Screening crystals that contain titanium for a target density

The goal is a density of 9.1 g/cm³, to within 0.2 g/cm³, among 14 crystals that contain titanium. Candidates are calculated one after another with r2SCAN in VASP.

The candidates and their known mean atomic mass:

| candidate | mean atomic mass (u) |
|---|---|
| ZrTi2SnS8 (C2/m) | 46.85 |
| Ti2AlCu (P2_1/m) | 46.57 |
| TiSi3O8 (Pmmm) | 21.68 |
| TiAlNiRu (P4mm) | 58.65 |
| Ti2AlB6 (R-3m) | 20.84 |
| HfTiC2 (C2/m) | 62.59 |
| Ti6CN5 (P2/m) | 30.77 |
| TiFe (CsCl type) | 51.86 |
| Zr3Hf4TiO4 (Cm) | 91.62 |
| TiPtGe2 (Pmc2_1) | 97.05 |
| TiWMoSnS8 (P-1) | 58.57 |
| Hf3Ti4N7 (R-3m) | 58.93 |
| TiPdPt2Si4 (Pm) | 82.10 |
| TiGe (Pnma) | 60.25 |

Guide for the choice: in earlier results for crystals that contain titanium, the density was mostly higher where the mean atomic mass was higher. We start with ZrTi2SnS8 and obtain 3.5 g/cm³. The value falls short of the target, so the next candidate has a higher mean atomic mass. TiPtGe2, at 97.05 u, gives 9.7 g/cm³. From the last two results, a linear estimate puts the target near a mean atomic mass of 92.19 u. The next candidate is therefore Zr3Hf4TiO4, with 91.62 u. It gives 10.0 g/cm³. Zr3Hf4TiO4 breaks the rule of thumb: its result lies further from the target, so more than the mean atomic mass plays a part. Since that is too high, TiPdPt2Si4, with a lower mean atomic mass of 82.10 u, is next. Result: 9.0 g/cm³. The crystal fits the target 9.1 g/cm³. The search is finished.